Using PET-MAD-S 1.6+D3(BJ) in UPET, we look for the biaxial strain in the (0001) plane at which Ru4SiGe3 (R3) has a volume per atom of 13.75 Å³, give or take 0.01 Å³. Calculations are only available at the following settings: -1.5, -1, -0.5 and 0 %.

The first run, at 0 %, gives 13.85 Å³.

The value so far is too high. Since stretching a crystal usually gives it more volume, the next setting to try is -1 %, which gave 13.65 Å³.

Following a straight line through the last two runs, the target falls at about -0.50 %. So the next run is at -0.5 %, the nearest available setting, giving 13.75 Å³.

This meets the target of 13.75 Å³ within the tolerance, so no further runs are needed.